A search of crystals of space group Pm-3m for a specified density

The aim is to find which of 11 crystals of space group Pm-3m has a density of 7.1 g/cm³ within 0.4 g/cm³. Calculations with PBE in VASP 6.6.1 treat the candidates one after the other.

For every candidate, the mean atomic mass is already known and appears in the table below.

```
candidate,mean atomic mass (u)
Rb3NaH,56
YbB6,34
Si5P3,29
BBi4N3,111
MgIr3As,135
CaB6,15
Ru4B,83
Na4Ru,39
TiH6,8
Al4Cl,29
Pd3GeP,85
```

Earlier results for crystals of space group Pm-3m show that those with a higher mean atomic mass mostly have a higher density, and this guides the choice of candidates.

The search begins with TiH6, which yields 2.5 g/cm³.

To bring the value up, we move to Rb3NaH, which has a higher mean atomic mass (56 u). Its result is 1.9 g/cm³.

Rb3NaH departs from the expected trend and moves the value away from the target. Other factors than the mean atomic mass play a role, and the search continues. A higher mean atomic mass should raise the result, so we calculate BBi4N3, with 111 u, and find 10.7 g/cm³.

A linear estimate from the last two results places the target near a mean atomic mass of 88 u. The nearest remaining candidate, Pd3GeP with 85 u, yields 7.2 g/cm³.

This crystal fulfils the criterion, which concludes the search.